The strain along [100] under uniaxial stress is varied until the volume per atom of Al3SbPN (Cm) lies within 0.006 Å³ of 18.501 Å³. The volume per atom is obtained with PET-MAD-S 1.6 in UPET. Only the settings 0, +0.5, +1 and +1.5 % are available for calculation.

A first calculation at 0 % gives 18.462 Å³. The last result was too low. The relevant physical fact is that stretching a crystal usually gives it more volume. Accordingly, +0.5 % was chosen next. This run gave 18.503 Å³. The target is met within the tolerance. The search ends with this run. An interpolation between the runs gives about +0.476 % for exactly 18.501 Å³.